## Control of the biaxial strain in the (10-10) plane to set the minimum direct gap of MgZn5Se6 (P3m1)

At which biaxial strain in the (10-10) plane does MgZn5Se6 (P3m1) attain a minimum direct gap of 1.284 eV (tolerance 0.010 eV)? This is addressed with LDA calculations performed in VASP. Calculations are available only at the following settings: -0.8, 0, +0.8 and +1.6 %.

The first run, at 0 %, gives 1.381 eV. Since the value is too high and its dependence on the setting is unknown, a second point at +0.8 % is calculated: 1.290 eV. This agrees with the target within the tolerance. The search ends after two runs.